The task was to set the biaxial strain in the (0001) plane so that MgCO3 (R-3c) had a basal-plane lattice thermal conductivity at 300 K of 14.27 W/(m K), within 0.20 W/(m K). Calculations with PET-OMat-S in UPET answered it. The answer had to come from runs at -0.75, 0, +0.75 and +1.5 %. Those were the only settings allowed.

We started at 0 %. The result was 14.74 W/(m K).

This was too high. With one run only, the direction was unknown. A run at +1.5 % gave 12.71 W/(m K).

The runs at 0 % and +1.5 % bracketed the target. The next run was at +0.75 %, in between. It gave 13.77 W/(m K).

0 % and +0.75 % were neighbouring settings. The target of 14.27 W/(m K) lay between their results. Neither result was within the tolerance. The closer one was 0 %, at 14.74 W/(m K). A straight line between the two results reached the target at about +0.36 %.

All runs described above are collected here, in the order in which they were done.

| strain (%) | basal-plane lattice thermal conductivity at 300 K (W/(m K)) |
|---|---|
| 0 | 14.74 |
| 1.5 | 12.71 |
| 0.75 | 13.77 |